Among 12 crystals of space group P4/mmm, the crystal with a Young's modulus of 239.69 GPa, within 10.00 GPa, was searched for by calculating candidates individually with PET-OMat-S in UPET 0.3.1. Values of volume per atom for each candidate, taken from earlier calculations, are listed below.

| candidate | volume per atom (Å³) |
|---|---|
| Co2AuSn | 14.69 |
| MnNi5Ir6 | 12.74 |
| TaWC2 | 10.87 |
| ZrHfNbCN2 | 11.88 |
| Al2CuAg | 15.17 |
| Cs2MgPbBr6 | 38.28 |
| CuGeTe2 | 23.68 |
| Al4CuRh5 | 13.43 |
| Mn2NiPd | 13.65 |
| Cs2CdPbBr5Cl | 38.53 |
| Mg3SnTe2S2 | 24.63 |
| TaAl2Ru3 | 14.45 |

The selection relied on a trend seen in earlier results for crystals of space group P4/mmm, in which a larger volume per atom usually accompanies a lower Young's modulus.

For the first candidate, Mg3SnTe2S2, the calculation gave 68.17 GPa. The result lies below the target. The next candidate, Al4CuRh5, has a smaller volume per atom (13.43 Å³) and gave 245.75 GPa. The target is met by Al4CuRh5, with a value of 245.75 GPa, after two runs.